A target ionisation energy among films with (0001) faces

The question now is which of 12 films with (0001) faces has an ionisation energy of 3.8 eV, to within 0.1 eV. I calculate the ionisation energy with PBEsol in GPAW 26.7.0, one candidate at a time. I start from the mean nearest-neighbour distance of the candidates, which is known from earlier calculations:

```
candidate       crystal structure                               film  mean nearest-neighbour distance (Å)
GeO2(0001)                 P3_221                             11.4 Å                               1.7601
MgGeO3(0001)                  R-3                              4.6 Å                               1.9028
Na3Bi(0001)              P6_3/mmc                              9.6 Å                               3.1420
Sb(0001)                     R-3m                              3.7 Å                               2.9268
Li3Bi(0001)              P6_3/mmc                              8.5 Å                               2.7149
Rh2O3(0001)                  R-3c                              9.2 Å                               1.9720
ScInO3(0001)                  R-3                             19.1 Å                               2.0632
InMo3Te3(0001)             P6_3/m                              9.1 Å                               2.7437
Si4F(0001)                      –   13 Å, H-capped, F at the surface                               2.0579
CaMg2Bi2(0001)              P-3m1                             22.8 Å                               2.9587
Ge4Cl(0001)                     –  13 Å, H-capped, Cl at the surface                               2.3390
GaAs(0001)                   R-3m                              6.7 Å                               2.3968
```

I rely on a pattern seen earlier for films with (0001) faces: those with a larger mean nearest-neighbour distance mostly show a lower ionisation energy.

To begin, I calculate Na3Bi(0001) and obtain an ionisation energy of 2.9 eV. Since the value lies below the target, I choose a crystal with a smaller mean nearest-neighbour distance. This is Sb(0001) (2.9268 Å), which gives 5.1 eV. A linear estimate from the last two runs gives a mean nearest-neighbour distance of about 3.0540 Å. The closest candidate still available is CaMg2Bi2(0001), at 2.9587 Å, and it comes out at 3.8 eV. This is near enough to 3.8 eV, and I take this crystal as the one sought.